### Picking a crystal with a given density of states near the Fermi level from crystals of space group P4/mmm

We are looking for a crystal among 14 crystals of space group P4/mmm with a density of states near the Fermi level of 1.095 states/eV per atom, give or take 0.040 states/eV per atom. Each candidate is calculated in turn with PBE in SIESTA.

The table below lists the mean nearest-neighbour distance for each candidate, as found in earlier calculations.

\begin{tabular}{lr}
\hline
candidate & mean nearest-neighbour distance (Å) \\
\hline
ZrRuPb2O6 & 2.1847 \\
Cu2RuMo & 2.5808 \\
Al2CuIrRu2 & 2.5886 \\
NaPbO2 & 2.3199 \\
CaOsSeO2 & 2.2668 \\
TiAl2Rh & 2.7701 \\
TiNbRu2 & 2.6881 \\
TaNb & 2.7674 \\
IrRuSi2 & 2.5748 \\
SrAl2SnO6 & 2.0262 \\
NaInO & 2.3238 \\
CuRu & 2.5583 \\
CdPd5As & 2.6230 \\
Fe4Ni3Pt & 2.5333 \\
\hline
\end{tabular}

The choice is guided by a trend seen in earlier results for crystals of space group P4/mmm: the ones with a larger mean nearest-neighbour distance mostly have a higher density of states near the Fermi level.

We start with CuRu, which gives 1.433 states/eV per atom. That is too high, so we pick a crystal with a smaller mean nearest-neighbour distance next: NaInO, whose mean nearest-neighbour distance is 2.3238 Å. It gives 0.214 states/eV per atom. Drawing a straight line through the last two points, the target should be near a mean nearest-neighbour distance of 2.4933 Å. We take Fe4Ni3Pt (2.5333 Å), the nearest one left, and get 0.658 states/eV per atom. The search ends here. From the numbers so far and the rule guiding the search, the crystal we want needs a mean nearest-neighbour distance somewhere between 2.5333 Å and 2.5583 Å. None of the candidates still untested falls in that range, so we are stopping. The best we saw was CuRu, with 1.433 states/eV per atom.